We want to find, among 12 crystals with the half-Heusler structure, one whose shear modulus is 57 GPa to within 2 GPa. Each candidate is calculated in turn with MACE-MPA-0 in MACE 0.3.16. We begin from the mean nearest-neighbour distance of each candidate, known from earlier calculations and shown in the table below.

| candidate | mean nearest-neighbour distance (Å) |
|---|---|
| NaAlGe | 2.77 |
| PtGeAs | 2.65 |
| LiZnN | 2.12 |
| TiNiGe | 2.45 |
| LiZnAs | 2.59 |
| LiZnP | 2.49 |
| TiNiSi | 2.41 |
| LaPtBi | 3.01 |
| TiFeTe | 2.52 |
| ZnAlAu | 2.63 |
| ScNiAs | 2.52 |
| LiTbSi | 2.71 |

Since earlier results for crystals with the half-Heusler structure show that a larger mean nearest-neighbour distance mostly goes with a lower shear modulus, this trend serves as a guide in the search.

For LaPtBi, the first candidate, the result is 31 GPa.

Since the result is too low, we move to NaAlGe, whose mean nearest-neighbour distance of 2.77 Å is smaller. Its result is 18 GPa.

Here the rule of thumb fails: NaAlGe lies further from the target, which shows that the mean nearest-neighbour distance is not the only factor. Being below the target, this points to a smaller mean nearest-neighbour distance, so we try TiNiSi at 2.41 Å. It yields 71 GPa.

Since the result is too high, we move to TiFeTe, whose mean nearest-neighbour distance of 2.52 Å is larger. Its result is 58 GPa.

The result agrees with 57 GPa within the tolerance, so this is the crystal that was sought.